### A target surface energy: choosing among films with (10-10) faces

We look for a surface energy of 1.00 J/m², within 0.09 J/m², among 13 films with (10-10) faces, calculating one candidate at a time with PET-OMat-S in UPET. From earlier calculations we already know the mean nearest-neighbour distance for each candidate:

```
candidate        crystal structure    film  mean nearest-neighbour distance (Å)
FeAuTe2(10-10)               P-3m1   7.2 Å                                2.700
Ta2AlC(10-10)             P6_3/mmc   8.0 Å                                2.287
MoC(10-10)               NiAs type   5.0 Å                                2.116
VMoAs2(10-10)                P-3m1   8.6 Å                                2.464
Al2Cu(10-10)             CdI2 type  10.0 Å                                2.510
InP(10-10)               NiAs type  10.1 Å                                2.757
NiCu3Pt2(10-10)              P-3m1   9.3 Å                                2.521
Ta5NbN6(10-10)               P-62m  13.5 Å                                2.063
NbMn(10-10)                   R-3m   6.0 Å                                2.421
MgCo2(10-10)              P6_3/mmc  12.3 Å                                2.476
ZrMn2(10-10)              P6_3/mmc   4.2 Å                                2.481
CoPd(10-10)                   R-3m   5.3 Å                                2.482
TiMoN2(10-10)                P-3m1   9.8 Å                                2.101
```

Among films with (10-10) faces, a larger mean nearest-neighbour distance mostly goes with a lower surface energy, according to earlier results. This helps us choose.

Candidate one is MoC(10-10), and its surface energy is 2.14 J/m². That is too high, so the next crystal should have a larger mean nearest-neighbour distance: VMoAs2(10-10), with 2.464 Å. It gives 1.12 J/m². Draw a straight line through the last two results: it reaches the target at a mean nearest-neighbour distance of about 2.505 Å. Among those left, Al2Cu(10-10) with 2.510 Å is nearest. Its result is 1.02 J/m². That is close enough to the target of 1.00 J/m², so this crystal is the answer.